We have 9 crystals of space group R32 and want one with a density of 11.6 g/cm³, allowing 0.2 g/cm³. Calculations with PBE in SIESTA 5.4.2 are made for one candidate at a time.

Before any calculation, we already know the mean atomic mass of each candidate, as listed below.

| candidate | mean atomic mass (u) |
|---|---|
| Sc4S3O3 | 32 |
| LiNb2AgO6 | 40 |
| Ni3S2 | 48 |
| Ni6BiSb5 | 97 |
| MgHfO3 | 50 |
| ScInO3 | 42 |
| Ba2Au3Bi3O8 | 101 |
| TaW2N3 | 98 |
| Ta3Nb3Sn2 | 132 |

A useful guide comes from earlier results for crystals of space group R32. Those with a higher mean atomic mass mostly have a higher density, so we pick candidates with this in mind.

Our first candidate, Ba2Au3Bi3O8, has a density of 9.6 g/cm³.

We fall short of the target, so the next candidate is Ta3Nb3Sn2, with a higher mean atomic mass of 132 u. Its result is 11.6 g/cm³.

This value is within the tolerance, so this crystal is the one we wanted.